Here the search runs over crystals, not settings: 14 films that contain zinc, each calculated in turn with PBE in VASP, until one has a band gap of 2.280 eV within 0.100 eV. We start from the mean nearest-neighbour distance values of the candidates, which come from earlier calculations:

```
candidate        crystal structure                     film  mean nearest-neighbour distance (Å)
ZnCdTe2(11-20)                P3m1                    4.5 Å                                2.649
ZnNi2Cu(110)               Heusler                    8.1 Å                                2.459
ZnGeN2(100)                 Pna2_1                    5.5 Å                                1.818
MgZn4Te4Se(100)               Imm2                    8.7 Å                                2.596
ZnIn2(101)                  I4/mcm                    6.6 Å                                2.873
Mg2Zn3Cd3(111)                   –  10 Å, Zn at the surface                                2.959
Zn3Cd2S5(11-20)                R3m                    4.0 Å                                2.332
Zn4BeSe5(100)                I-4m2                    5.9 Å                                2.370
Zn3Te2S(10-10)                   –   11 Å, S at the surface                                2.488
Ca2ZnPt(010)                  Amm2                    6.3 Å                                2.756
Zn2TeS(110)                      –    9 Å, S at the surface                                2.427
ZnAg2SiSe4(100)                I-4                   12.0 Å                                2.382
ZnCdHgS3(11-20)               P3m1                    4.1 Å                                2.383
Mg2Zn(001)                    C2/c                   10.0 Å                                2.929
```

We can use a trend from earlier results: in films that contain zinc, a larger mean nearest-neighbour distance usually comes with a smaller band gap.

The first candidate is Mg2Zn3Cd3(111), with a band gap of 0.000 eV.

Too low. We pick a crystal with a smaller mean nearest-neighbour distance, Zn3Cd2S5(11-20) (2.332 Å), and get 2.471 eV.

The last two results give a linear estimate of about 2.380 Å for the mean nearest-neighbour distance. Of the remaining crystals, ZnAg2SiSe4(100), at 2.382 Å, is nearest, and it gives 1.200 eV.

This lies below the target. A crystal with a smaller mean nearest-neighbour distance comes next, namely Zn4BeSe5(100) (2.370 Å), and the result is 1.830 eV.

The search ends here without a match. From the results so far and the search rule, the crystal we want should have a mean nearest-neighbour distance between 2.332 Å and 2.370 Å, but none of the untried candidates falls in that range. The closest result was that of Zn3Cd2S5(11-20), at 2.471 eV.